Which of 12 crystals of three elements has a longitudinal speed of sound of 7.84 km/s, within 0.40 km/s? Calculations with PBEsol in Quantum ESPRESSO are run for one candidate at a time. The table below lists the volume per atom for each candidate. These values come from earlier calculations.

| candidate | volume per atom (Å³) |
|---|---|
| Pb2SeS (P4/mmm) | 27.089 |
| B2PN (P-4m2) | 8.608 |
| B2PN (R3m) | 8.704 |
| Y3GaN4 (Cmmm) | 13.333 |
| Pb4Te3S (Pm-3m) | 31.565 |
| BPS4 (I-4) | 18.539 |
| AlCuRu (half-Heusler) | 14.675 |
| ZrGeO4 (Cmmm) | 11.132 |
| MgAl2Se4 (spinel) | 22.073 |
| YAlN2 (P4/mmm) | 11.940 |
| Li4HCl3 (Pm-3m) | 14.949 |
| LiZnF3 (cubic perovskite) | 12.485 |

Earlier results for crystals of three elements show that the volume per atom and the longitudinal speed of sound mostly move in opposite directions. This trend guides the choice of candidates.

The calculation begins with Y3GaN4 and yields 6.83 km/s.

The target lies above this value. The next crystal should have a smaller volume per atom, and ZrGeO4, at 11.132 Å³, is chosen. Its result is 7.98 km/s.

This crystal meets the target of 7.84 km/s within the tolerance. Two runs were needed in total.